The question here is which of 10 lead-doped crystals has a substitution energy of 2.0 eV, within 0.1 eV. We calculate the substitution energy for one candidate at a time, using PET-MAD-S 1.6 in UPET. The candidates and their distance to the site's neighbours, as known from earlier calculations, are these:

```
candidate  crystal structure                                                              defect  mean distance to neighbours (Å)
Bi                      R-3m                                          Pb-doped, cell of 32 atoms                           3.3353
AlGaInSb3               P3m1  Pb-doped, +1% biaxial strain in the (0001) plane, cell of 24 atoms                           2.9257
InCuSeS                  R3m                                          Pb-doped, cell of 28 atoms                           2.8612
ScInN2                  Pmm2                                          Pb-doped, cell of 24 atoms                           2.3447
Ti2InN              P6_3/mmc                                          Pb-doped, cell of 32 atoms                           3.0503
TiAl6Pt2              I4/mmm                                          Pb-doped, cell of 36 atoms                           2.6789
TiTaAl8                 P2/m                                          Pb-doped, cell of 40 atoms                           2.9639
Ga3In2As5                R3m                                          Pb-doped, cell of 30 atoms                           2.6794
In4Te3                  R-3m                                          Pb-doped, cell of 28 atoms                           3.2189
Ta2NbN3                  P-6                                          Pb-doped, cell of 36 atoms                           2.3263
```

In lead-doped crystals, as earlier results show, the substitution energy mostly decreases as the distance to the site's neighbours becomes larger. This served as our guide in the search.

First we calculate Pb-doped TiTaAl8 and obtain 1.6 eV. Since the value is too low, the next choice is Pb-doped InCuSeS, with a smaller distance to the site's neighbours of 2.8612 Å. Its result is 1.1 eV. With Pb-doped InCuSeS the value went the wrong way, contrary to the rule of thumb. This shows that the distance to the site's neighbours alone does not decide the result, and the search goes on. To bring the value up, we take Pb-doped TiAl6Pt2, which has a smaller distance to the site's neighbours (2.6789 Å). This gives 2.1 eV. This is within the tolerance of the target value, so this crystal is the one we wanted and no further candidates need to be checked.